To find the pressure that gives Zr2N2O (I4/mmm) a density of 4.456 g/cm³ within 0.006 g/cm³, I ran LDA calculations in CP2K. We can only run the calculations at 0, 1.5, 3 and 4.5 GPa.

I started at 0 GPa, which gives 4.379 g/cm³. The value so far is too low. Since pressure raises the density, the next run was 3 GPa, which gave 4.458 g/cm³. That is within the tolerance of the target, so the search ends here.